### Which of the crystals that contain tin has the wanted density

The task is to find, among 11 crystals that contain tin, a crystal with a density of 2.8 g/cm³, to within 0.3 g/cm³. Each candidate is calculated separately with PBEsol in the unnamed plane-wave code.

The table below gives the mean atomic mass of each candidate, which is known in advance.

| candidate | mean atomic mass (u) |
|---|---|
| CoIr3Sn4 (R3) | 139 |
| MgSnO3 (R32) | 38 |
| MgNi2Sn (Heusler) | 65 |
| GeSn4C3 (P-43m) | 73 |
| Ag2AuPdSn2 (P4/nmm) | 126 |
| SiGe2Sn (I2_12_12_1) | 73 |
| PdSnS (Pca2_1) | 86 |
| InAg6Sn (P-6m2) | 110 |
| SnSiO4 (C2/m) | 35 |
| GeSnO4 (C2/m) | 43 |
| LaSnO (P4/nmm) | 91 |

We can make use of earlier results for crystals that contain tin. In those, the mean atomic mass and the density mostly rise together, so a higher mean atomic mass points to a higher density.

First in line is MgNi2Sn. The calculated density is 7.6 g/cm³. Too high. To bring the value down, we move to a lower mean atomic mass. The next candidate is SnSiO4 with 35 u, and it gives 3.0 g/cm³. That value is near enough to the target, and we stop here with this crystal.